Using PBEsol in VASP, we search for the biaxial strain in the (0001) plane that gives Fe2CoNi2 (R-3m) an in-plane stress of 3.25 GPa, within 0.70 GPa. The settings available for the runs were -1.5, -0.75, +0.75 and +1.5 %, and no others.

At +1.5 %, the first calculation gives 6.39 GPa. The value so far is too high. Since more stretching needs more tensile stress, the next setting should lie on the side that corrects this, so we try +0.75 %, which gives 3.33 GPa. With this result inside the tolerance, we can stop the search.